**Selection from crystals of space group Pm that contain sulfur by formation energy**

Candidates: 14 crystals of space group Pm that contain sulfur. Target: a formation energy of −0.4533 eV/atom, within 0.0300 eV/atom. Method SevenNet-l3i5+D3(BJ), code SevenNet, one candidate per run. The table below lists the mean atomic mass already known for each candidate.

```
candidate      mean atomic mass (u)
NaCuH2S2                       25.4
Mg5ZnHg4Te6S4                  94.2
WMo3S8                         60.7
MgZn3S4                        43.6
LuNbS6                         57.5
InBi2SbTe4S2                  122.9
Sn4SeS7                        64.9
Ga8Te3Se3S2                    77.6
CdHg5S6                       109.0
Sb4Te4SeS                     110.8
WMo3Te2S6                      76.6
Li2C2SN2O                      14.2
ZnHg5S6                       105.1
Bi4SeS5                       107.5
```

The choice follows a trend seen in earlier results for crystals of space group Pm that contain sulfur: where the mean atomic mass is higher, the formation energy is mostly higher.

The first candidate is Sb4Te4SeS, with a calculated formation energy of −0.1774 eV/atom. To bring the value down, Ga8Te3Se3S2 is taken next, with a lower mean atomic mass of 77.6 u. It gives −0.4871 eV/atom. This is too low, so the next candidate has a higher mean atomic mass: Mg5ZnHg4Te6S4, with 94.2 u. It gives −0.5697 eV/atom. With Mg5ZnHg4Te6S4, the result went the wrong way, so the mean atomic mass is not all that counts. The search goes on from here. Since the value is below the target, a candidate with a higher mean atomic mass follows: Bi4SeS5, at 107.5 u. Result: −0.4643 eV/atom. It matches the target of −0.4533 eV/atom. Search complete after four runs.